## Finding a crystal with a given minimum direct gap among crystals of space group P6_3mc

This search looks among 8 crystals of space group P6_3mc for a minimum direct gap of 3.753 eV within 0.100 eV. Candidates are taken one by one, and each is calculated with r2SCAN+rVV10 in VASP 6.6.1. All calculations start from structures previously relaxed with PBEsol. For all candidates, the mean atomic mass is known in advance:

| candidate | mean atomic mass (u) |
|---|---|
| SiC | 20 |
| Al2GaN3 | 28 |
| KMgSb | 62 |
| KZnSb | 75 |
| ZnS | 49 |
| AlGa2N3 | 35 |
| KCdSb | 91 |
| KBeSb | 57 |

Earlier results for crystals of space group P6_3mc show that those with a higher mean atomic mass mostly have a smaller minimum direct gap, and we use this to guide the choice. Starting with AlGa2N3, we obtain 2.950 eV. Since the result is below the target, the next candidate should have a lower mean atomic mass. We choose SiC (20 u), which gives 3.757 eV. The result is within the tolerance, so this is the crystal we were looking for.